# Worked example: choosing among crystals that contain bismuth by effective electron mass

Consider 11 crystals that contain bismuth. Using PBE in the unnamed plane-wave code, we calculate the effective electron mass candidate by candidate until one reaches 0.440 mₑ within 0.030 mₑ. Earlier calculations give the band gap of each candidate, as listed in the table below.

```
candidate  structure  band gap (eV)
ScPb2BiO6      Fm-3m          1.808
NaBiO2        P2_1/m          1.456
LaAl2BiO6        R32          2.689
NaBiO2          C2/m          1.579
NaZr2BiO6       Amm2          3.268
Sc2AlBiO6         R3          2.593
Ca4BiPO         I4mm          1.085
KTi2BiO6       Fm-3m          1.442
KBiO2           R-3m          0.932
Ca4BiSbO        I4mm          0.921
Ba2TaBiO6       Pmm2          2.086
```

For crystals that contain bismuth, earlier results indicate that band gap and effective electron mass mostly rise together: those with a larger band gap tend to have a larger effective electron mass. We let this steer the search. The search opens with KBiO2, whose effective electron mass is 0.352 mₑ. The value lies below the target, so the next candidate should have a larger band gap. We take Ca4BiPO, with 1.085 eV, and obtain 0.261 mₑ. With Ca4BiPO the value moved the wrong way, which shows that the band gap is not the only thing that matters. We carry on. Since the result is too low, we choose NaBiO2 (P2_1/m), whose band gap of 1.456 eV is larger. The calculation gives 0.446 mₑ. With this result the search ends, since the crystal matches the target of 0.440 mₑ.